This section searches 9 crystals of space group C2 for a formation energy of -1.48 eV/atom, within 0.08 eV/atom. Calculations are done individually with the unnamed code, using PBEsol. Values of mean nearest-neighbour distance for each candidate, from earlier calculations, are listed below.

```
candidate      mean nearest-neighbour distance (Å)
AgAu2Pt3                                      2.78
Ga4Cu2P2Se3S                                  2.33
Al3InAs2P2                                    2.41
AlGaCu2Te2Se2                                 2.45
LiVP3HO10                                     1.53
HfSiO4                                        1.75
TiC3O8                                        1.41
Zn2Ge2SbP3                                    2.37
Sn3CO8                                        1.76
```

For crystals of space group C2, earlier results indicate that a larger mean nearest-neighbour distance mostly goes with a higher formation energy. The next candidate is chosen on this basis. For Al3InAs2P2, the first candidate, the calculated formation energy is -0.43 eV/atom. Above target. Next is HfSiO4, with a smaller mean nearest-neighbour distance (1.75 Å). Result: -2.99 eV/atom. Since the value is below the target, Zn2Ge2SbP3 is chosen next for its larger mean nearest-neighbour distance of 2.37 Å. It yields -0.12 eV/atom. Since the value is above the target, Sn3CO8 is chosen next for its smaller mean nearest-neighbour distance of 1.76 Å. It yields -1.43 eV/atom. The crystal therefore matches the target, and no further candidates are needed.